Candidates from a set of 9 crystals that contain silicon are calculated one at a time with LDA in SIESTA, until one shows a volume per atom of 11.76 Å³ within 0.60 Å³.

The table below lists the mean atomic mass of each candidate, which is known beforehand.

```
candidate,mean atomic mass (u)
PtIrSi2 (P2_1/m),110.87
Si4Ge2PbC3 (Imm2),50.08
Co3PdSi4 (R3),49.44
Sc2Si2O7 (C2/m),23.46
Si9Ge (I-4m2),32.54
SiGe2Sb4 (P2_1/m),94.34
SiGe2Pb (P3m1),95.14
Ni2PdIrSi4 (Pm),66.05
HfWSi (P3m1),130.14
```

The choice follows a trend from earlier results for crystals that contain silicon: those with a higher mean atomic mass mostly show a larger volume per atom. The search begins with SiGe2Sb4, which yields 31.93 Å³. Since the result is too high, the next candidate has a lower mean atomic mass. For Sc2Si2O7 (23.46 u), we obtain 11.12 Å³. A linear estimate from the last two points suggests a mean atomic mass near 25.64 u. The closest remaining candidate is Si9Ge, at 32.54 u, giving 20.18 Å³. Search terminated without result. From the results so far and the search rule, the sought crystal should have a mean atomic mass between 23.46 u and 32.54 u. None of the untried candidates falls in this interval. Closest value obtained: 11.12 Å³, for Sc2Si2O7.